The question was at which pressure KTaS3 (R3m) would have a lattice parameter a of 6.712 Å, to within 0.010 Å. Calculations with r2SCAN in GPAW were used to answer it. Runs were possible only at the settings 0, 2, 4, 6 and 8 GPa, so the calculations were limited to these values.

A first run was made at 0 GPa. It gave 6.867 Å. At this point the value was too high. From physics, pressure usually shortens the lattice parameters. Following this, 2 GPa was run next and gave 6.806 Å. A straight line through the last two runs reached the target at about 5.1 GPa. The nearest available setting was 6 GPa, which gave 6.710 Å. Since this lay within the tolerance, no further runs were needed, and three runs had been made in total.

Every calculation mentioned so far is shown in the table below, listed in the order in which it was run.

| pressure (GPa) | a (Å) |
|---|---|
| 0 | 6.867 |
| 2 | 6.806 |
| 6 | 6.710 |